This entry identifies which of 8 crystals of space group P6_3/mmc that contain germanium has a transverse speed of sound of 1.8 km/s, within 0.1 km/s. It calculates the transverse speed of sound for one candidate at a time with PBEsol in the unnamed code.

The candidates and their known mean atomic masses are as follows.

```
candidate,mean atomic mass (u)
Ge,72.6
Sc2Ge,54.2
LiAuGe,92.2
LaInGe,108.8
Ti2InGe,70.8
Al2GeC,34.7
MgScGe,47.3
YMgGe,61.9
```

Earlier results for crystals of space group P6_3/mmc that contain germanium show that those with a higher mean atomic mass mostly have a lower transverse speed of sound. This guides the choice of candidates.

1. The first result, for MgScGe, is 3.4 km/s.
2. That is too high, so the next candidate has a higher mean atomic mass: LiAuGe, with a mean atomic mass of 92.2 u. It gives 1.6 km/s.
3. That is too low, so the next candidate has a lower mean atomic mass: Ge, with a mean atomic mass of 72.6 u. It gives 3.0 km/s.

The search ends without a match. The results so far and the rule that guides the search place the wanted crystal at a mean atomic mass between 72.6 u and 92.2 u, but no untried candidate falls in that range. The closest result belongs to LiAuGe, at 1.6 km/s.